Which of 10 crystals that contain gold has an elastic constant C12 of 81.6 GPa, to within 4.0 GPa? To answer this, candidates are calculated one after another with r2SCAN in GPAW 26.7.0. The table below lists the formation energy of the candidates, taken from earlier calculations.

```
candidate      structure  formation energy (eV/atom)
NbAu3Te3Se           R3m                       −0.34
ZnAu           CsCl type                       −0.22
AlCd2AuTe4         I-42m                       −0.46
MgAu           CsCl type                       −0.62
AgAu3         Cu3Au type                       −0.06
Ga2Au       antifluorite                       −0.25
GaAuTe2            I-42d                       −0.29
AlAuTe2            I-42d                       −0.36
LuAuSn      half-Heusler                       −0.90
AuPt                R-3m                        0.03
```

The choice of candidates is guided by earlier results for crystals that contain gold, in which a higher formation energy mostly accompanies a higher elastic constant C12.

The search begins with AuPt, which gives 165.7 GPa. This is too high, so a crystal with a lower formation energy is taken next. The choice is AlCd2AuTe4, with a formation energy of −0.46 eV/atom, and it gives 40.1 GPa. The last two results, joined by a straight line, point to a formation energy of about −0.30 eV/atom. Calculation for the nearest remaining candidate, GaAuTe2 with −0.29 eV/atom, returns 45.5 GPa. The value is below the target. A higher formation energy is therefore sought, and ZnAu (−0.22 eV/atom) is calculated next, giving 131.2 GPa. According to a linear estimate based on the last two results, the target corresponds to a formation energy of about −0.26 eV/atom. Ga2Au, at −0.25 eV/atom, is the closest candidate remaining and gives 79.9 GPa. Accordingly, this is the crystal sought, and the search is concluded.